The biaxial strain in the (010) plane is sought at which the in-plane stress of Mg3B2O6 (Pnnm) reaches 2.15 GPa, within 0.50 GPa. This is answered by calculations with PET-MAD-S 1.6 in UPET. Only the settings -1.5, -0.75, +0.75 and +1.5 % are available for runs.

The first run is made at -0.75 %. It gives -2.52 GPa. The present value is too low. The side to search is set by a known relation: more stretching needs more tensile stress. Accordingly +1.5 % is used. It yields 4.60 GPa. From a linear estimate, the target is expected near +0.73 %. So +0.75 % is used, as the closest setting. The result is 2.35 GPa. This lies within the tolerance of the target. The search is finished after three runs.